Which of 14 crystals of space group R-3m has a density of 6.906 g/cm³, within 0.300 g/cm³? Density is calculated one candidate at a time with PET-OMat-S in UPET 0.3.1. Candidates and their known mean atomic mass:

```json
[
  {"candidate": "SiC5N8", "mean atomic mass (u)": 14.3},
  {"candidate": "Si7Ge", "mean atomic mass (u)": 33.7},
  {"candidate": "GdMg2Ni9", "mean atomic mass (u)": 61.2},
  {"candidate": "CdSnAs2", "mean atomic mass (u)": 95.2},
  {"candidate": "AlPt", "mean atomic mass (u)": 111.0},
  {"candidate": "Al4CoRu", "mean atomic mass (u)": 44.7},
  {"candidate": "Ni3Sb", "mean atomic mass (u)": 74.5},
  {"candidate": "YGa4N5", "mean atomic mass (u)": 43.8},
  {"candidate": "CdZnS2", "mean atomic mass (u)": 60.5},
  {"candidate": "PdPt", "mean atomic mass (u)": 150.8},
  {"candidate": "CrNi3", "mean atomic mass (u)": 57.0},
  {"candidate": "NaFeO2", "mean atomic mass (u)": 27.7},
  {"candidate": "VWN2", "mean atomic mass (u)": 65.7},
  {"candidate": "TiMo4", "mean atomic mass (u)": 86.3}
]
```

In earlier results for crystals of space group R-3m, the density is mostly higher when the mean atomic mass is higher. This is used to pick candidates.

Start with CrNi3. Its density is 8.676 g/cm³.

To bring the result down, YGa4N5 was tried, having a lower mean atomic mass of 43.8 u. It gives 6.756 g/cm³.

That meets the target. The search ends with this crystal after two runs.